Calculations with PBEsol in VASP were used to find the biaxial strain in the (0001) plane that brought the volume per atom of MnPdBiSb (P3m1) to 20.800 Å³, within 0.030 Å³. Settings available for the runs: -1.5, -0.75, 0, +0.75 and +1.5 %. Nothing in between could be run.

The first run, at 0 %, gave 20.958 Å³. Since the value was too high and stretching a crystal usually gives it more volume, the setting was moved to -0.75 %. That run gave 20.820 Å³. The search ended here, since the result was inside the tolerance. Total: two runs.